Choosing among films with (110) faces that contain sulfur by ionisation energy

In this exercise, the ionisation energy of 13 films with (110) faces that contain sulfur is calculated one candidate at a time, using PBE in GPAW 26.7.0, until one comes within 0.080 eV of 5.556 eV. Earlier calculations have already provided the mean nearest-neighbour distance for all the candidates, which are listed here.

```
candidate      crystal structure                     film  mean nearest-neighbour distance (Å)
CrS2(110)                  I-42d                    5.4 Å                                2.303
LiPS3(110)                  C2/m                   11.3 Å                                2.127
Hg3TeS2(110)                   –    7 Å, S at the surface                                2.656
GaCuS2(110)                I-42d                    7.6 Å                                2.266
SrS(110)               rock salt                   12.7 Å                                2.936
Cd7Te2S5(110)                  –  15 Å, Te at the surface                                2.562
Li2S(110)           antifluorite                    8.1 Å                                2.414
BeS(110)             zinc blende                   15.5 Å                                2.086
Pb2SeS(110)               P4/mmm                   12.2 Å                                2.795
ZnS(110)             zinc blende                    9.6 Å                                2.310
CdS(110)             zinc blende                   14.6 Å                                2.525
AgGaS2(110)                I-42d                    8.2 Å                                2.333
Na2S(110)           antifluorite                    7.0 Å                                2.775
```

For films with (110) faces that contain sulfur, previous calculations suggest that as the mean nearest-neighbour distance rises, the ionisation energy tends to fall. We choose the next candidate on that basis. We start with CrS2(110). Its ionisation energy is calculated to be 5.753 eV. The value lies above the target, and the next choice is therefore AgGaS2(110), with a larger mean nearest-neighbour distance of 2.333 Å. Its result is 5.958 eV. The result for AgGaS2(110) moved away from the target, against the rule of thumb, so the mean nearest-neighbour distance is not all that matters. The search continues. Since the value is too high, we try CdS(110), whose mean nearest-neighbour distance is larger at 2.525 Å. The result is 5.978 eV. Against expectation, the result for CdS(110) is further from the target. This shows that the mean nearest-neighbour distance alone does not determine the outcome. We continue the search. Since the value is too high, we try Hg3TeS2(110), whose mean nearest-neighbour distance is larger at 2.656 Å. The result is 5.582 eV. That matches the target of 5.556 eV within the tolerance, and the search is complete after four runs.